Goal: find the strain along [010] under uniaxial stress at which NbW3Mo2 (Amm2) has a volume per atom of 15.99 Å³ (±0.01 Å³). All runs used PBEsol in VASP 6.6.1. Runs are only available at 0, +0.75, +1.5 and +2.25 %.

At 0 % the result is 15.83 Å³. Since stretching a crystal usually gives it more volume and the value so far is too low, +0.75 % is the next setting to try. It gives 15.88 Å³. Drawing a straight line through the last two results gives about +2.40 %. At +2.25 %, the closest setting, the result is 15.99 Å³. That is close enough, so the search stops after three runs.

For reference, here are all the runs in the order they were made.

| strain (%) | volume per atom (Å³) |
|---|---|
| 0 | 15.83 |
| 0.75 | 15.88 |
| 2.25 | 15.99 |